The question here is which of 10 crystals that contain carbon has a minimum direct gap of 0.775 eV, within 0.100 eV. I calculated the minimum direct gap for one candidate at a time with optB86b-vdW in VASP 6.6.1. All structures had first been relaxed using PBE.

The candidates and their known mean atomic masses are as follows.

```
candidate  structure  mean atomic mass (u)
HfC              R3m                  95.3
Si3CO8          C2/m                  18.7
GeTe4C            Cc                  99.2
Al2CO          P-6m2                  20.5
SiC              R3m                  20.0
ZrC              R3m                  51.6
SnC              R3m                  65.4
ZrSiC2            Cm                  35.8
GeCO4             Cc                  24.8
SiC           P6_3mc                  20.0
```

Earlier results for crystals that contain carbon show that those with a higher mean atomic mass mostly have a smaller minimum direct gap, and I used this to guide the choice. I began with GeCO4, which gave 3.600 eV. This is too high, so I turned to a crystal with a higher mean atomic mass: HfC, whose mean atomic mass is 95.3 u. It gave 0.739 eV. With this result inside the tolerance, this crystal is the one sought, found after two runs.